**Finding a crystal with a wanted density among crystals that contain aluminium**

Which of 16 crystals that contain aluminium has a density of 6.3 g/cm³, within 0.2 g/cm³? We compute the density one candidate at a time with SevenNet-0 in SevenNet. Listed below is the mean atomic mass of each candidate, already known:

```
candidate	mean atomic mass (u)
AlBiO3 (I4/mcm)	56.79
LiTi2AlO6 (P4/mmm)	22.57
Al3Ga2BiAs4 (R3m)	72.91
Zr3AlN (Cmcm)	62.93
Al3BAs2P2 (Pm)	37.94
Sc2AlGa4InO12 (P1)	35.13
TiAlCoIr (P4mm)	81.50
Rb2Al2SO3 (R-3m)	38.12
Nb6AlGa (Pm-3)	81.77
AlCu (C2/m)	45.26
Al4Ni3Pt (Pm)	59.89
Al2Ru (CdI2 type)	51.68
Ti2NbAlC2 (P3m1)	39.94
Ti2AlRuO6 (R3)	31.98
AlHO2 (Pmn2_1)	15.00
Mg2Mn3AlSe8 (R-3m)	62.30
```

Earlier results show that, for crystals that contain aluminium, the density is mostly higher when the mean atomic mass is higher. This guides which candidate comes next.

For AlCu, the first candidate, the result is 5.4 g/cm³. Too low. Next is Al2Ru, with the higher mean atomic mass of 51.68 u, giving 5.9 g/cm³. From a straight line through the last two points, the mean atomic mass should be near 56.82 u. We choose AlBiO3, with 56.79 u, and obtain 8.6 g/cm³. After three runs, the search stops without a find. Going by the results and the search rule, the mean atomic mass should be between 51.68 u and 56.79 u, and none of the remaining candidates has a value in that range. The closest was Al2Ru, with 5.9 g/cm³.